**Selection of a crystal by volume per atom from crystals of space group P2/c**

Calculations with rev-vdW-DF2 in VASP were made for one candidate after another, to find among 9 crystals of space group P2/c one with a volume per atom of 16.772 Å³ within 0.400 Å³. The known values of mean atomic mass for the candidates were:

| candidate | mean atomic mass (u) |
|---|---|
| VClO | 34 |
| Hg2TeO4 | 85 |
| Cu2SO4 | 32 |
| Zn2SO4 | 32 |
| Hg2SO4 | 71 |
| Cd2SO4 | 46 |
| PtSnSe4 | 105 |
| ZrI4 | 120 |
| ZrHfSe4 | 98 |

Among crystals of space group P2/c, a higher mean atomic mass had mostly gone with a larger volume per atom in earlier results, and the candidates were chosen accordingly. The first candidate was ZrHfSe4, with a volume per atom of 24.994 Å³. The result exceeded the target, and Cd2SO4, whose mean atomic mass was 46 u, was chosen for its lower mean atomic mass. It gave 16.588 Å³. This was the crystal that had been looked for, and the search ended.